Which of the crystals of space group R3m has the wanted maximum zone-centre phonon frequency without LO shift

Here 13 crystals of space group R3m are searched for a maximum zone-centre phonon frequency without LO shift of 184 cm⁻¹, within 10 cm⁻¹. PBE+D3(BJ) runs in VASP take them one after another.

The volume per atom of every candidate is known from earlier calculations and listed below.

```json
[
  {"candidate": "NbBiC2", "volume per atom (Å³)": 18.340},
  {"candidate": "LiGaNCl", "volume per atom (Å³)": 13.177},
  {"candidate": "HfSeS", "volume per atom (Å³)": 22.788},
  {"candidate": "ReSeS", "volume per atom (Å³)": 17.873},
  {"candidate": "As2Te2Se", "volume per atom (Å³)": 25.181},
  {"candidate": "Bi2Te2Se", "volume per atom (Å³)": 31.648},
  {"candidate": "WTeS", "volume per atom (Å³)": 20.347},
  {"candidate": "SiPbAs2", "volume per atom (Å³)": 28.340},
  {"candidate": "BiAsTeSe2", "volume per atom (Å³)": 26.635},
  {"candidate": "Mg2PBr", "volume per atom (Å³)": 26.464},
  {"candidate": "Ga2PBr", "volume per atom (Å³)": 26.015},
  {"candidate": "Hg2AsBr", "volume per atom (Å³)": 31.967},
  {"candidate": "Ga2SeS", "volume per atom (Å³)": 22.920}
]
```

Among crystals of space group R3m, those with a larger volume per atom mostly have a lower maximum zone-centre phonon frequency without LO shift, according to earlier results. The choice follows that.

BiAsTeSe2 comes first, with a maximum zone-centre phonon frequency without LO shift of 198 cm⁻¹. Too high. A crystal with a larger volume per atom comes next: SiPbAs2, at 28.340 Å³. It gives 438 cm⁻¹. Against the tendency, SiPbAs2 landed further from the target. Clearly volume per atom alone does not decide. To bring the value down, the next candidate has a larger volume per atom: Hg2AsBr (31.967 Å³). It returns 186 cm⁻¹. That matches 184 cm⁻¹ within the tolerance, so this is the crystal.